### Which biaxial strain in the (0001) plane gives MgZnO2 (P3m1) the electronic permittivity we want

So for MgZnO2 (P3m1), we're looking for the biaxial strain in the (0001) plane where the electronic permittivity comes out at 3.82, within 0.01. The runs are PBE, done in VASP. We can't pick any setting we like. We can run at -2, -1, 0, +1 and +2 %, and only there.

The first run is at 0 %, and it gives 3.76.
That's too low. One run doesn't tell us which way to go. So we try -2 % next. It gives 3.73.
Wrong direction. We turn around and try +2 %. Result: 3.82.
This one is within the tolerance. So we are finished. It took three runs.